Question: at which pressure does the lattice parameter b of Nb3WO8 (Immm) reach 6.89 Å, within 0.01 Å? Answered with PBEsol calculations in VASP. The available settings are 0, 5, 10 and 20 GPa, and no runs can be made at other values.

At 5 GPa the calculation gives 6.93 Å. The value so far is too high. Since pressure usually shortens the lattice parameters, the next setting is 20 GPa, which gives 6.83 Å. On a straight line through the last two runs, the target falls at about 11.0 GPa. The run at 10 GPa, closest to that, gives 6.90 Å. That is near enough to 6.89 Å, so the search ends after three runs.